Using UPET 0.3.1 with PET-OMat-S, we look for the strain along [001] under uniaxial stress at which the volume per atom of Ti3MoN2 (Imm2) comes to 12.621 Å³, to within 0.020 Å³. Sampling is restricted to -1.5, 0, +1.5 and +3 %, with nothing in between.

With −1.5 % as the starting point, the value is 12.409 Å³.

So far the result is too low. Because stretching a crystal usually gives it more volume, the search turns to 0 %. The run there gives 12.507 Å³.

A straight line through the last two runs reaches the target at about +1.7 %. The nearest available setting, +1.5 %, gives 12.629 Å³.

The target of 12.621 Å³ is met within the tolerance, and the search is complete after three runs.